Which pressure gives AlGa2InO6 (Cm) the wanted volume per atom

Search log for AlGa2InO6 (Cm): which pressure gives a volume per atom of 10.9 Å³, with a tolerance of 0.1 Å³? Each point is a PBE calculation in VASP. Only 0, 3, 6, 9 and 12 GPa are available as settings for the runs.

The search starts at 0 GPa, which gives 11.6 Å³. Current result is too high, and pressure lowers the volume per atom. That points to 3 GPa, which comes out at 11.3 Å³. Fitting a straight line to the last pair of runs points to about 7.0 GPa. At 6 GPa, the nearest setting on offer, the result is 10.7 Å³. Between the neighbouring settings 3 GPa and 6 GPa the result passes 10.9 Å³, but neither run lands within tolerance. Best available is 6 GPa (10.7 Å³). Interpolating linearly gives about 5.0 GPa.

Below is the full list of runs, kept in the order in which they were done.

```
pressure (GPa)	volume per atom (Å³)
0	11.6
3	11.3
6	10.7
```